The aim of this search is to find the biaxial strain in the (10-10) plane at which the maximum atomic spin moment of MnS (NiAs type) reaches 3.232 μB, within 0.010 μB. The question is answered with PBEsol calculations in Quantum ESPRESSO 7.5. Only the settings -1, -0.5, 0, +0.5 and +1 % are available for the runs.

The initial run is made at +0.5 % and gives 3.166 μB.

With the value below the target and only one run available, it is not clear in which direction to proceed, so the setting is tried at +1 % as well. This gives 3.228 μB.

This is close enough to the target to end the search, which took two runs in total.